Matching a prescribed effective electron mass within a set of crystals that contain carbon

We seek, among 9 crystals that contain carbon, a crystal whose effective electron mass equals 0.170 mₑ to within 0.010 mₑ. Each candidate is computed in turn with LDA in VASP. The structures used here come from relaxations with PBEsol.

For each candidate, the band gap from earlier calculations is shown below.

| candidate | band gap (eV) |
|---|---|
| SnC2O6 (C2) | 2.64 |
| ZnSiCS (R3m) | 0.83 |
| SiGe2CN4O2 (P1) | 3.60 |
| SiSnC2 (P6_3mc) | 1.59 |
| Hf2CO6 (C2) | 3.90 |
| ZrSiC2 (R3m) | 0.92 |
| Na3AlSeC (Ima2) | 0.48 |
| VAlC2 (R3m) | 0.81 |
| Si2CO6 (C2) | 6.09 |

The choice of candidates relies on a trend from earlier results for crystals that contain carbon: a larger band gap mostly goes with a larger effective electron mass.

The calculation for ZrSiC2 comes first and returns 0.484 mₑ. Next is Na3AlSeC, whose band gap of 0.48 eV is smaller. Its result is 0.169 mₑ. This crystal is the one sought, and the search ends after two runs.